# Finding the biaxial strain in the (0001) plane that gives ZrHfSeC (R3m) a target in-plane stress

Calculations with WC, done in SIESTA, are used to find the biaxial strain in the (0001) plane at which the in-plane stress of ZrHfSeC (R3m) comes to −3.644 GPa, within a tolerance of 0.800 GPa. For reference, the available settings are -2.4, -1.2, +1.2 and +2.4 %, and no others.

The first run, at −2.4 %, gives −8.013 GPa. The current value is too low. From physics, more stretching needs more tensile stress, so the search steps to +1.2 %. This gives 3.727 GPa. A linear estimate from the last two runs puts the target near −1.1 %. The closest setting that can be used is −1.2 %, and it gives −3.939 GPa. This falls within the tolerance, so the search is complete.